The aim was to find which of 14 crystals of space group P3m1 had a minimum optical phonon frequency of 82.4 cm⁻¹, within 6.0 cm⁻¹. The minimum optical phonon frequency was calculated with PBEsol in VASP 6.6.1 for one candidate at a time. For each candidate, the volume per atom obtained in earlier calculations is listed in the table that follows.

```
candidate   volume per atom (Å³)
ZnBeCdSe3                   22.3
ZrMoCN                      11.3
HfTiCN                      10.8
AlWN2                       11.0
Sn2SeS                      26.3
BeCd2SeS2                   22.1
MgSnN2                      14.0
TaNb2CN2                    10.8
HfMoN                       13.4
AlIn5As3N3                  20.4
AlGa2P2N                    17.2
NaYSO                       24.9
ZnCd5Se3S3                  25.5
YAlInN3                     11.7
```

The choice of candidates was guided by earlier results for crystals of space group P3m1, in which the minimum optical phonon frequency was mostly lower where the volume per atom was larger. The first calculation, for HfMoN, yielded 139.8 cm⁻¹. To lower the result, a candidate with a larger volume per atom was selected, namely AlIn5As3N3 (20.4 Å³). It gave 26.4 cm⁻¹. A straight line through the last two results put the target at a volume per atom of about 16.9 Å³. Of the candidates left, AlGa2P2N came nearest, at 17.2 Å³, and it gave 81.2 cm⁻¹. The crystal was therefore the one sought, and the search concluded.